The task here is to find the strain along [0001] under uniaxial stress at which the uniaxial stress of GaN (wurtzite) comes to 6.545 GPa, within 0.600 GPa. We answer it by calculation with Tersoff in LAMMPS 22 Jul 2025. We are restricted to the settings -2, -1, +1 and +2 %, since these are the only ones for which calculations can be run.

Starting at +1 %, we find 3.245 GPa. The value so far is too low. Since more stretching needs more tensile stress, the next setting lies on the side that corrects this, and it is +2 %. It gives 6.406 GPa. That is within the tolerance, and the search stops here.